The aim was to find the share of Si replaced by Ge that brings the volume per atom of SiS2 (P3_221) to 22.01 Å³, within 0.08 Å³. The calculations used PBEsol in VASP 6.6.1. The calculations are limited to 0, 33.3, 66.7 and 100 %.

We started at 0 % and obtained 20.98 Å³. Starting at the limit of the range, the first run gave too low a value. The remaining settings all lie on one side of it. Of these, 33.3 % comes next. Its run gives 21.52 Å³. From the last two runs, a linear estimate puts the target at about 64 %. The run at the nearest setting, 66.7 %, yielded 22.03 Å³. This meets the tolerance. In total, the search required three runs.